# Selecting from crystals of space group I-4m2 that contain carbon by minimum optical phonon frequency

Find which of 10 crystals of space group I-4m2 that contain carbon has a minimum optical phonon frequency within 5.00 cm⁻¹ of 136.59 cm⁻¹. Each candidate is calculated in turn, using PET-MAD-S 1.6 in UPET 0.3.1. The table gives the known mean atomic mass of each candidate.

| candidate | mean atomic mass (u) |
|---|---|
| W2Ge3C5 | 65 |
| Hf3W2C5 | 96 |
| Si2GeSnC2 | 45 |
| Si5Ge2C3 | 32 |
| Si4SnC5 | 29 |
| Si5C | 25 |
| NbVC | 52 |
| Si4GeC5 | 25 |
| TiSi4C5 | 22 |
| Ge4C | 61 |

We are guided by earlier results for crystals of space group I-4m2 that contain carbon: where the mean atomic mass is higher, the minimum optical phonon frequency is mostly lower.

We begin with Hf3W2C5, which gives 63.34 cm⁻¹.

Too low, so Ge4C is tried next, with its lower mean atomic mass of 61 u. Result: 63.09 cm⁻¹.

Ge4C does not follow the rule of thumb: its result lies further from the target. Other factors besides the mean atomic mass matter, and we continue. Since the value falls short of the target, we choose a lower mean atomic mass: Si5C (25 u), which gives 149.81 cm⁻¹.

A straight line through the last two results puts the target at a mean atomic mass of about 30 u. Of those left, Si4SnC5 is nearest (29 u) and gives 141.43 cm⁻¹.

That is close enough to the target, so this crystal is the answer.